The question is at what share of Te replaced by Se the refractive index of AlAgSiTe4 (I-4) reaches 3.02, to within 0.03. It is answered by calculations with PBEsol in the unnamed code. For reference, the available settings are 0, 25, 50, 75 and 100 %, and no others.

We begin at 100 %, which gives 2.75.
As the opening run used the end-most setting and the result was too low, the search can only go one way from here. 50 % gave 3.01.
That is near enough to 3.02. Search finished after two runs.